Volume per atom across crystals of space group R-3: locating a wanted value

We look for a crystal among 10 crystals of space group R-3 with a volume per atom of 17.511 Å³, to within 0.100 Å³. Each candidate is calculated separately, using TM in VASP 6.6.1.

For every candidate, the mean atomic mass is known beforehand and given below.

```
candidate,mean atomic mass (u)
CaTiO3,27.19
KTaO3,53.61
La2MgHfO6,57.66
Ni5AuSn6,100.22
La2MgSiO6,42.62
La2MgGeO6,47.07
CaPbO3,59.05
CaGeO3,32.14
CaSnO3,41.36
La2MgTiO6,44.60
```

In earlier results for crystals of space group R-3, the volume per atom has mostly been larger where the mean atomic mass is higher, so the mean atomic mass serves as a guide for picking candidates. The search begins with CaPbO3, whose volume per atom is 14.616 Å³. That is too low, so the next candidate has a higher mean atomic mass: Ni5AuSn6, with 100.22 u. It gives 17.531 Å³. This is the crystal the search was looking for.